Among 11 crystals of space group I4/mmm that contain carbon, we search for one with an elastic constant C13 of 112 GPa within 4 GPa, calculating each candidate separately with PBEsol in Quantum ESPRESSO 7.5. The formation energy of each candidate is known from earlier calculations and is listed in the table below.

\begin{tabular}{lr}
\hline
candidate & formation energy (eV/atom) \\
\hline
Ti2VC3 & -0.787 \\
CaC2 & 0.073 \\
Ti2MoCN2 & -1.254 \\
LaC2 & -0.131 \\
HfTi2C3 & -0.898 \\
Ti2VCN2 & -1.465 \\
SrC2 & 0.092 \\
Zr2HfCN2 & -1.682 \\
Li2P2C & 0.044 \\
HfTi2CN2 & -1.589 \\
Li2CN2 & -0.720 \\
\hline
\end{tabular}

Among crystals of space group I4/mmm that contain carbon, a higher formation energy has mostly come with a lower elastic constant C13 in earlier results. The search used this to decide which candidate to try.

Ti2VCN2 is calculated first, with a result of 125 GPa. The result is above the target, so we choose a crystal with a higher formation energy, namely Ti2MoCN2 (-1.254 eV/atom). It gives 130 GPa. Contrary to the rule of thumb, the result for Ti2MoCN2 is further from the target. This means the formation energy is not all that counts, and another candidate is needed. Since the value is too high, the next candidate is HfTi2C3, with a higher formation energy of -0.898 eV/atom. Its result is 113 GPa. This crystal meets the target within the tolerance, which ended the search after three runs.